We look for the biaxial strain in its plane that brings the band gap of WSe2 (single layer) to 1.56 eV, within 0.02 eV, using PBE calculations in FLEUR. A prior relaxation with PBEsol fixes the crystal structures used here. Only the settings 0, +1, +2 and +4 % are available for calculation.

At +4 %, the calculation returns 1.19 eV. The search starts at an extreme setting, and the value there is too low. That leaves only one direction to go. Setting +1 % comes next and yields 1.57 eV. That is within the tolerance, so the search stops here. If we interpolate between the runs, the setting for exactly 1.56 eV is about +1.08 %.